Screening point defects in crystals that contain silicon for a target substitution energy

The aim here is to find which of 11 point defects in crystals that contain silicon has a substitution energy of -0.357 eV within 0.080 eV, calculating the substitution energy with r2SCAN in the unnamed code for one candidate at a time.

Earlier calculations give the change in volume per atom of every candidate, and these values are collected in the following table.

| candidate | crystal structure | defect | change in volume (%) |
|---|---|---|---|
| Nb5Si3 | P6_3/mcm | Ge-doped, cell of 32 atoms | 0.37 |
| ZrSiC2 | P3m1 | B-doped, cell of 48 atoms | 1.01 |
| TiSiGe | F222 | Zn-doped, cell of 36 atoms | 0.71 |
| HfSiC2 | P3m1 | Al-doped, cell of 72 atoms | 0.38 |
| CoSi2 | fluorite | Mg-doped, cell of 24 atoms | 2.23 |
| SrSiO3 | cubic perovskite | Ca-doped, cell of 40 atoms | -0.86 |
| MgSiO3 | C2/c | Sb-doped, cell of 60 atoms | 2.83 |
| Si3Ge6Sn | R3m | Bi-doped, cell of 30 atoms | 2.56 |
| SiGe4SnN8 | I-4 | Al-doped, cell of 28 atoms | 0.25 |
| SiGeSnN4 | Pm | In-doped, cell of 28 atoms | -0.05 |
| Ni3PtSi4 | Pm | Co-doped, cell of 32 atoms | -0.30 |

Among point defects in crystals that contain silicon, a larger change in volume per atom has mostly gone along with a higher substitution energy in earlier results, which served as a guide in this search.

For Bi-doped Si3Ge6Sn, the first candidate, the calculated substitution energy is 1.390 eV. The value is too high, which points to a crystal with a smaller change in volume per atom, and Mg-doped CoSi2, whose change in volume per atom is 2.23 %, yields 1.528 eV. That Mg-doped CoSi2 moves the result away from the target shows that the change in volume per atom is not the only factor at work, and the search carries on. Since the result lies above the target, the next candidate has a smaller change in volume per atom. It is B-doped ZrSiC2, at 1.01 %, and it gives 1.414 eV. Being too high, the result leads to In-doped SiGeSnN4, a candidate with a smaller change in volume per atom of -0.05 %. Its calculation gives 1.562 eV. Against the expected trend, the result for In-doped SiGeSnN4 lies further from the target, a sign that more than the change in volume per atom matters. The search proceeds. To bring the value down, the search moves to a smaller change in volume per atom and takes Ca-doped SrSiO3 (-0.86 %), which gives -0.367 eV. The value is close enough to -0.357 eV to identify this crystal as the one sought, after five runs.